### Which of the films that contain oxygen had the electron affinity we wanted

We had 13 films that contain oxygen and wanted one with an electron affinity of 4.72 eV, give or take 0.10 eV. Each candidate took its own optB88-vdW calculation in CP2K, one after the other. All the crystal structures had been relaxed beforehand with PBEsol, and those were the structures the calculations used.

Earlier calculations had already given us the band gap of all the candidates. They are listed here.

| candidate | crystal structure | film | band gap (eV) |
|---|---|---|---|
| TaAlTeO3(001) | – | 10 Å, Te at the surface | 0.202 |
| HfTeO(11-20) | P3m1 | 3.5 Å | 2.124 |
| AlInO3(10-10) | P6_3/mmc | 8.5 Å | 1.402 |
| MgCd3O4(010) | Amm2 | 13.0 Å | 0.547 |
| LiNbO3(11-20) | R3c | 7.7 Å | 2.911 |
| Rh2O3(0001) | R-3c | 9.2 Å | 0.499 |
| MgZn3O4(010) | Cm | 8.1 Å | 1.739 |
| HfTiO4(010) | P2_1/m | 7.7 Å | 3.839 |
| LaYO3(11-20) | P3m1 | 5.7 Å | 2.399 |
| K4C4S3N4O(010) | – | 13 Å, O at the surface | 4.185 |
| Al2Si2O7(001) | C2/c | 8.8 Å | 4.837 |
| Hf3Se2O4(100) | – | 8 Å, Se at the surface | 0.865 |
| ScInO3(001) | C2/m | 13.1 Å | 2.756 |

Earlier results for films that contain oxygen showed that those with a larger band gap mostly had a smaller electron affinity. We used that to guide the choice. The search began with MgCd3O4(010), at 5.22 eV. Since the result was above the target, we moved to a larger band gap and took Hf3Se2O4(100) (0.865 eV), which gave 4.93 eV. A straight line through the last two results put the target at a band gap of about 1.095 eV. Of the crystals left, AlInO3(10-10) came nearest, with 1.402 eV, and it gave 4.66 eV. So this crystal was the one, and the search ended.